Target: a Debye temperature of 251.3 K, within 20.0 K, among 10 crystals of space group P2/m. Candidates are computed in turn with SevenNet-l3i5 in SevenNet 0.13.0. Each candidate's mean nearest-neighbour distance, taken from earlier calculations:

| candidate | mean nearest-neighbour distance (Å) |
|---|---|
| ZrCrAgSe4 | 2.645 |
| AlInCu2O4 | 1.906 |
| Sc2AlInN4 | 2.192 |
| TiTaV2C4 | 2.123 |
| FeCoNiPd | 2.575 |
| YSc2AlN4 | 2.234 |
| Co3Cu5 | 2.482 |
| Cd4SiSnO8 | 2.062 |
| ScGaSnO5 | 1.968 |
| LiScTaS4 | 2.514 |

The choice is guided by earlier results for crystals of space group P2/m: a larger mean nearest-neighbour distance has mostly come with a lower Debye temperature. The search starts with TiTaV2C4, which gives 695.6 K. This is too high. The next candidate should have a larger mean nearest-neighbour distance. ZrCrAgSe4, at 2.645 Å, gives 174.7 K. A straight line through the two latest results reaches the target at a mean nearest-neighbour distance of about 2.568 Å. Next is FeCoNiPd, the closest left at 2.575 Å, giving 383.2 K. Search closed without a match. The results so far and the search rule place the wanted crystal at a mean nearest-neighbour distance between 2.575 Å and 2.645 Å, but none of the untried candidates falls in that range. The closest result was that of ZrCrAgSe4, at 174.7 K.